The question: which of 10 crystals that contain cadmium has a basal-plane lattice thermal conductivity at 300 K of 11.0 W/(m K), within 0.3 W/(m K)? The basal-plane lattice thermal conductivity at 300 K is calculated with PET-OMat-S in UPET, one candidate at a time.

For each candidate, earlier calculations provide the transverse speed of sound. These values are collected below.

```
candidate           transverse speed of sound (km/s)
Mg2ZnCdS4 (P3m1)                                2.55
Mg2ZnCdTe4 (P3m1)                               1.75
Al4CdAs4Te (R3m)                                2.72
MgCd5Te4Se2 (P3m1)                              1.61
ZnCd5Te4Se2 (P3m1)                              1.65
MgCdHgTe3 (P3m1)                                1.51
MgCd2Te3 (I-4m2)                                1.60
ZnCd3Te2Se2 (P3m1)                              1.72
CdAs2O6 (P-31m)                                 3.23
CdP2O6 (P-31m)                                  3.98
```

Earlier results on crystals that contain cadmium help here. Where the transverse speed of sound is higher, the basal-plane lattice thermal conductivity at 300 K is mostly higher. The next candidate is chosen on this basis.

The search begins with ZnCd5Te4Se2, which gives 3.1 W/(m K). The result is too low. CdAs2O6 has a higher transverse speed of sound, namely 3.23 km/s. It comes out at 11.0 W/(m K). That crystal meets the target of 11.0 W/(m K). The search ends after two runs.